To find which of 10 crystals that contain boron has a density of states near the Fermi level of 0.429 states/eV per atom within 0.010 states/eV per atom, calculations with LDA in ABINIT were carried out candidate by candidate. The geometries were taken from an earlier relaxation with r2SCAN. Known values of mean atomic mass for the candidates are given in the table.

| candidate | structure | mean atomic mass (u) |
|---|---|---|
| HfB2 | P6/mmm | 66.7 |
| TaSn2B | P3m1 | 107.3 |
| MoB2 | I4_1/amd | 39.2 |
| TaB2 | I4_1/amd | 67.5 |
| WB | Cmcm | 97.3 |
| BSbAsP | R3m | 59.6 |
| GaBSbAs | Pmm2 | 69.3 |
| NbB2 | I4_1/amd | 38.2 |
| MoB | Cmcm | 53.4 |
| InBAsP | R3m | 57.9 |

The selection was guided by earlier results for crystals that contain boron, in which a higher mean atomic mass is mostly accompanied by a lower density of states near the Fermi level.

The calculation for BSbAsP, taken first, gave 0.235 states/eV per atom.

This result is too low, so a candidate with a lower mean atomic mass was taken next: MoB2, with a mean atomic mass of 39.2 u. It gave 0.433 states/eV per atom.

With this, the sought crystal was found after two runs in total.